# Screening crystals of three elements by mean nearest-neighbour distance

Goal: a mean nearest-neighbour distance of 2.39 Å, within 0.02 Å, among 15 crystals of three elements. The mean nearest-neighbour distance comes from SevenNet-l3i5 calculations in SevenNet, one candidate at a time. For all candidates the mean atomic mass is known in advance:

```
candidate                   mean atomic mass (u)
CsCdBr3 (cubic perovskite)                  97.0
TiWO5 (I4mm)                                44.5
NiPdGe (P-62m)                              79.2
HfCoSi2 (Pmma)                              73.4
NbSb2O6 (Pbca)                              48.0
MnRu2Si (Heusler)                           71.3
Sn3PbO8 (Immm)                              57.6
Hf3NbO8 (I-42m)                             63.0
Ni2AgSn2 (P3m1)                             92.5
HfNb2C3 (C2/m)                              66.7
NaLaO2 (R-3m)                               48.5
Gd2CF2 (P-3m1)                              72.9
SiGe2Sn (Pm)                                73.0
In2TlP3 (P3m1)                              87.8
InCoO3 (cubic perovskite)                   44.4
```

For crystals of three elements, earlier results suggest that a higher mean atomic mass mostly goes with a larger mean nearest-neighbour distance, and the choice of candidates follows this.

The calculation for MnRu2Si, the first candidate, gives 2.56 Å.

Too high, so I pick Hf3NbO8, whose mean atomic mass is lower at 63.0 u. Its result is 2.03 Å.

A linear estimate from the last two results gives a mean atomic mass of about 68.6 u. The closest remaining candidate is HfNb2C3 (66.7 u). Its result is 2.25 Å.

Summary after three runs: the search found no crystal. With 2.39 Å as the target, the search rule and the results in hand place the wanted mean atomic mass between 66.7 u and 71.3 u, and no remaining candidate has a value there. The closest result was 2.25 Å, for HfNb2C3.